**Identifying crystals of space group I-4 with a target band gap**

From a pool of 13 crystals of space group I-4, one candidate at a time is calculated with PBE0 in VASP, with the goal of finding a band gap of 4.2 eV to within 0.2 eV. The crystal structures had previously been relaxed with r2SCAN. The table below lists the previously known mean atomic mass of each candidate.

```
candidate   mean atomic mass (u)
Cd2SiGeP4                     56
InAsS4                        53
Sc2CdTe4                     102
Cd2SiGeAs4                    78
MgAg2SnSe4                    84
Zr2HfTiO8                     45
Cu2ZnSnSe4                    78
AlAsS4                        38
ZrHfTi2O8                     41
Sc2CdS4                       47
NaIn2AgSe4                    85
MgAg2GeSe4                    79
TiHg2Se4                     109
```

In the case of crystals of space group I-4, earlier work shows that a higher mean atomic mass is largely associated with a smaller band gap, and the search is steered accordingly. The initial calculation, for MgAg2SnSe4, returns a band gap of 2.0 eV. The result is below the target, so Zr2HfTiO8, with a lower mean atomic mass of 45 u, is calculated next and gives 5.8 eV. A linear estimate based on the two latest results gives a mean atomic mass of about 61 u. The closest remaining crystal, Cd2SiGeP4 (56 u), yields 2.7 eV. A linear estimate from the last two results suggests that the target corresponds to a mean atomic mass near 51 u. The nearest remaining candidate is InAsS4, with 53 u, which yields 3.8 eV. As this falls short of the target, a crystal with a lower mean atomic mass is chosen next: Sc2CdS4, with 47 u, which gives 4.2 eV. The target is reproduced within the tolerance, and this crystal is accordingly selected.